The question is which of 15 crystals of space group Cc has a formation energy of -1.0884 eV/atom, within 0.0700 eV/atom. The formation energy is calculated with LDA in GPAW, one candidate at a time. For all candidates, the mean atomic mass is known beforehand, as shown below.

```
candidate   mean atomic mass (u)
HfSiN2O                    50.12
MgZn2S3                    41.87
PdPtSi2                    89.42
ZnCdSb3I                  111.66
Pd4Ge2SnPb                112.11
TiSiN2O                    23.99
Al3GaP4                    34.32
SiGeN2O                    28.95
SiO2                       20.03
ZrSiN2O                    32.66
Ga2Te3                    104.45
Zn3SeS2                    56.54
Al3BP4                     26.96
Cu2SnS3                    57.00
Nb3AsP2                    69.26
```

In earlier results for crystals of space group Cc, the mean atomic mass and the formation energy mostly rise together, and this relation guided which candidate came next.

The first candidate is Pd4Ge2SnPb, whose formation energy comes out as -0.4693 eV/atom. The result lies above the target, and the search moves to a lower mean atomic mass. For PdPtSi2 (89.42 u) the calculation yields -0.6779 eV/atom. According to a linear estimate, the target corresponds to a mean atomic mass of about 44.77 u. The candidate closest to this among those left is MgZn2S3 (41.87 u), with a result of -1.1036 eV/atom. This crystal is therefore the one that was sought, and the search ended there.